We ask at which biaxial strain in the (001) plane the in-plane stress of Ca2Mg2OF6 (Pmmn) reaches 1.3 GPa within 0.3 GPa, and answer this with MACE-MPA-0 calculations in MACE 0.3.16. We compute this quantity only at -2, -1, +1 and +2 %.

A first calculation at −2 % gives −3.2 GPa. Because more stretching needs more tensile stress and the present value is too low, we choose −1 % as the next setting. It gives −1.5 GPa. Drawing a straight line through the two latest results places the target at about +0.6 %. At the nearest setting, +1 %, we find 1.4 GPa. This run satisfies the tolerance and completes the search.